## Searching crystals that contain lithium for a target band gap

Task: among 14 crystals that contain lithium, find one with a band gap of 4.632 eV, within 0.200 eV. I compute one candidate at a time, using r2SCAN+rVV10 in VASP. Before computing the values, I relaxed the structures with PBEsol. The table gives the known mean atomic mass of every candidate.

```json
[
  {"candidate": "LiMgN", "structure": "P4_2/mmc", "mean atomic mass (u)": 15},
  {"candidate": "RbLiTa2O6", "structure": "Pmm2", "mean atomic mass (u)": 55},
  {"candidate": "Li4H3Cl", "structure": "Pm-3m", "mean atomic mass (u)": 8},
  {"candidate": "Li6VPO8", "structure": "Pm", "mean atomic mass (u)": 16},
  {"candidate": "LiTaO3", "structure": "P4/mbm", "mean atomic mass (u)": 47},
  {"candidate": "NaLiO", "structure": "P4/nmm", "mean atomic mass (u)": 15},
  {"candidate": "LiGa2AgO4", "structure": "P3m1", "mean atomic mass (u)": 40},
  {"candidate": "LiMg2Ag3C4O12", "structure": "P1", "mean atomic mass (u)": 28},
  {"candidate": "LiTaO3", "structure": "R-3c", "mean atomic mass (u)": 47},
  {"candidate": "CaLiAlF6", "structure": "P-31c", "mean atomic mass (u)": 21},
  {"candidate": "Li3Fe3TeO8", "structure": "R-3m", "mean atomic mass (u)": 30},
  {"candidate": "CsLiTa2O6", "structure": "Pmm2", "mean atomic mass (u)": 60},
  {"candidate": "Li3Mg2AgC4O12", "structure": "P1", "mean atomic mass (u)": 19},
  {"candidate": "LiFe6Ge4", "structure": "R-3m", "mean atomic mass (u)": 58}
]
```

My choice follows earlier results for crystals that contain lithium, in which the band gap is mostly smaller where the mean atomic mass is higher.

First candidate: RbLiTa2O6. Result: 2.601 eV. Below target. The next choice is LiGa2AgO4, with a lower mean atomic mass of 40 u, giving 0.000 eV. The rule of thumb fails for LiGa2AgO4: its result moved away from the target. The mean atomic mass alone is not enough. I continue. Since the value falls short of the target, the search moves to a lower mean atomic mass. Li4H3Cl, at 8 u, gives 4.673 eV. This crystal meets the target. Done after three runs.